This section searches 13 crystals that contain calcium for one whose density is 6.496 g/cm³, within 0.200 g/cm³. Each candidate is calculated separately with PBEsol in GPAW 26.7.0. The table below lists each candidate together with its mean atomic mass, which is already known.

| candidate | structure | mean atomic mass (u) |
|---|---|---|
| BaCaSn2O6 | I-42m | 51.1 |
| CaCO | I4mm | 22.7 |
| Ca3MnO4 | C2/m | 29.9 |
| SrCaAsBr | P4/mmm | 70.6 |
| SrCaZr2O6 | Imm2 | 40.6 |
| Ca4Li5Al3 | P2/m | 23.0 |
| SrCaRu2O6 | Fm-3m | 42.6 |
| Ca5As3H | P6_3/mcm | 47.4 |
| CaZnO2 | I4_1/amd | 34.4 |
| Ca2NF | P-3m1 | 28.3 |
| Ca2Pd2Ge | Fdd2 | 73.1 |
| Ca2PH | P3m1 | 28.0 |
| CaCu2Bi2 | P-3m1 | 117.0 |

Earlier results for crystals that contain calcium show that a higher mean atomic mass mostly goes with a higher density. This tendency guided the choice of candidates.

For the first candidate, SrCaRu2O6, the density comes out as 6.023 g/cm³. To raise the result, a candidate with a higher mean atomic mass is selected: BaCaSn2O6 (51.1 u), giving 6.385 g/cm³. Its value lies within the tolerance, and it is thus the crystal sought.